At which strain along [110] under uniaxial stress does Mg2ZnCdO4 (P-4m2) attain a transverse strain of -0.49 %, within 0.09 %? PBEsol calculations in VASP 6.6.1 address this. Runs are available at -2, -1, +1 and +2 % and at no intermediate values.

The first run, at +2 %, gives -0.86 %.

Because a crystal that is stretched in one direction usually shrinks across it, a result that is too low points to +1 % as the next setting. This run gives -0.43 %. Agreement with the target of -0.49 % is within the tolerance, which concludes the search after two runs.